Which of 8 films that contain arsenic has a minimum direct gap of 0.71 eV, within 0.03 eV? The minimum direct gap is calculated for one candidate at a time with PBE in GPAW.

The mean nearest-neighbour distance of each candidate is known from earlier calculations and is listed below.

\begin{tabular}{lrrr}
\hline
candidate & crystal structure & film & mean nearest-neighbour distance (Å) \\
\hline
Ga3Sb2As(100) & Imm2 & 8.6 Å & 2.552 \\
Al3Ga2SbAs4(11-20) & R3m & 8.3 Å & 2.492 \\
AlGa4As5(010) & Cm & 8.2 Å & 2.475 \\
Ga3SbAs2(010) & Imm2 & 18.8 Å & 2.526 \\
Al2GaIn2As5(010) & Cm & 4.2 Å & 2.472 \\
AlGa2Sb2As(100) & Imm2 & 8.6 Å & 2.579 \\
Ga2InAs3(11-20) & P3m1 & 8.4 Å & 2.510 \\
AlGa2SbAs2(100) & Imm2 & 4.2 Å & 2.476 \\
\hline
\end{tabular}

In earlier results for films that contain arsenic, those with a larger mean nearest-neighbour distance have mostly shown a smaller minimum direct gap. The search makes use of this. The first calculation, for AlGa4As5(010), yields 1.28 eV. The result exceeds the target. The next candidate is therefore Ga3SbAs2(010), whose mean nearest-neighbour distance is larger at 2.526 Å, and it yields 0.38 eV. Linear estimation from the last two results points to a mean nearest-neighbour distance near 2.507 Å. Ga2InAs3(11-20), whose mean nearest-neighbour distance is 2.510 Å, is the closest left, and it gives 0.99 eV. Outcome: no match found. The results gathered, taken together with the rule that steered the search, place the mean nearest-neighbour distance of the wanted crystal between 2.510 Å and 2.526 Å. No remaining candidate has a mean nearest-neighbour distance in that interval. Closest result: Ga2InAs3(11-20), with 0.99 eV.